MgZn2O3 (I-4m2): finding the biaxial strain in the (100) plane that gives the wanted volume per atom

The task is to find the biaxial strain in the (100) plane that brings the volume per atom of MgZn2O3 (I-4m2) to 11.454 Å³, within 0.020 Å³. Calculations with LDA in CP2K 2026.2 answer it. At present the workflow accepts just the settings -1, 0, +1 and +2 %.

Our first run uses +2 % and returns 11.839 Å³. The result so far is too high. Since stretching a crystal usually gives it more volume, the search moves to 0 %, which gives 11.586 Å³. A linear estimate from the last two runs puts the target near -1.0 %. We run the nearest available setting, -1 %, and get 11.464 Å³. The value is close enough to 11.454 Å³, so no further runs follow.